This search goes through 8 crystals of space group Cmmm looking for a density of 9.3 g/cm³, within 0.1 g/cm³. We run r2SCAN+rVV10 in VASP 6.6.1 on one candidate at a time. Below is the mean atomic mass for every candidate, known before the search starts.

| candidate | mean atomic mass (u) |
|---|---|
| Sc3GaN4 | 32.58 |
| Sc2AlInN4 | 35.97 |
| BaSrHf2O6 | 67.79 |
| Sc3AlN4 | 27.23 |
| NbSi | 60.50 |
| Sc3InN4 | 38.21 |
| Nb3Pd | 96.28 |
| HfTiSi2 | 70.63 |

In earlier results for crystals of space group Cmmm, those with a higher mean atomic mass have tended to show a higher density, and we use that to choose the next candidate.

We began with Sc3GaN4, whose density comes out at 4.9 g/cm³.

That is too low, so we moved to a crystal with a higher mean atomic mass: Nb3Pd, at 96.28 u. It gives 9.3 g/cm³.

That matches the target of 9.3 g/cm³, so this crystal is our answer and the search is done.